### Finding a crystal with the right band gap among crystals of space group C2

Here we search 12 crystals of space group C2 for one with a band gap of 0.50 eV, with a tolerance of 0.10 eV. Each step is a PBE+D3(BJ) calculation in CP2K for a single candidate. Before we start, it helps to look at the volume per atom of each candidate, which is known from earlier calculations.

| candidate | volume per atom (Å³) |
|---|---|
| Bi4S3O3 | 20.78 |
| Se2S | 23.56 |
| Ga2In4As5P | 26.29 |
| GeSnSe2S2 | 26.61 |
| Sn9Pb | 28.44 |
| SiGeSn2O8 | 15.47 |
| Ga2In4SbAs5 | 27.82 |
| SnSiO4 | 17.27 |
| AlB5P3N3 | 14.50 |
| SeS2 | 23.22 |
| AlPTe2S2 | 28.85 |
| SiGeO4 | 15.32 |

Among crystals of space group C2, earlier results show that the band gap is mostly smaller when the volume per atom is larger. This guides our choice of candidate.

We start with SiGeSn2O8. The calculation gives 2.61 eV. The result is above the target. Following the rule of thumb, we move to a larger volume per atom and choose Se2S (23.56 Å³), which gives 0.85 eV. If the volume per atom and the result were linked by a straight line, the target would sit at about 25.17 Å³. We choose Ga2In4As5P, whose volume per atom of 26.29 Å³ is closest, and get 0.00 eV. The search is now finished, and it has not found the crystal we were after. From the rule behind the search and the values computed so far, the volume per atom should fall between 23.56 Å³ and 26.29 Å³. Checking the remaining candidates shows that none of them is in this range. The nearest result came from Se2S, at 0.85 eV.